Which strain along [100] under uniaxial stress gives LaYAl2O6 (I-42m) the wanted uniaxial stress

At what strain along [100] under uniaxial stress does the uniaxial stress of LaYAl2O6 (I-42m) come to -3.5 GPa within 0.5 GPa? I determined this with PBEsol calculations in VASP. The available runs cover -1.6, -0.8, +0.8 and +1.6 % and nothing in between.

My first calculation is at -0.8 %. It gives -2.5 GPa.

With the value too high, I used what is known from physics: more stretching needs more tensile stress. That pointed me to -1.6 %, and the run gave -5.2 GPa. This search has no successful setting. Between the neighbouring settings -1.6 % and -0.8 % the result passes the target of -3.5 GPa, but neither run lands within the tolerance. I record -0.8 %, at -2.5 GPa, as the closest. A straight line between the two results crosses the target at about -1.10 %.